### Tuning the pressure of Be2Si (antifluorite): a search over volume per atom

The pressure of Be2Si (antifluorite) is calculated at several values of volume per atom with PBE in the unnamed code, until it reaches 0.2 GPa to within 0.8 GPa. Results can only be obtained for 11.531, 11.776, 12.021 and 12.512 Å³.

A first run at 12.512 Å³ yields −1.7 GPa. At this stage the result is too low. It is known that a smaller volume means a higher pressure, so the search moved to 11.776 Å³, which gave 4.6 GPa. Since the target falls between the values at 11.776 Å³ and 12.512 Å³, 12.021 Å³ is tried next. It gives 2.3 GPa. No available setting reaches 0.2 GPa within the tolerance. The adjacent settings 12.021 Å³ and 12.512 Å³ give results on either side of it. Setting 12.512 Å³ is the closer, with −1.7 GPa, and a linear estimate between the two gives about 12.28 Å³.